This search looks for the biaxial strain in the (001) plane that gives Rh (fcc) a density of 12.84 g/cm³, within 0.02 g/cm³. All runs use vdW-DF-C09 in SIESTA. Calculations can be done for -3, -2, -1 and 0 % and for no other settings.

Run 1, at -3 %: 12.98 g/cm³. Current value: too high. Since stretching a crystal usually lowers its density, the search moves toward -1 %. The run at -1 % gives 12.70 g/cm³.

The last two points on a straight line give about -2.0 % for the target. The run goes to -2 %, the nearest option, and gives 12.83 g/cm³. This is close enough. The search is complete after three runs.

Here are the runs, in the order in which they were done.

| strain (%) | density (g/cm³) |
|---|---|
| -3 | 12.98 |
| -1 | 12.70 |
| -2 | 12.83 |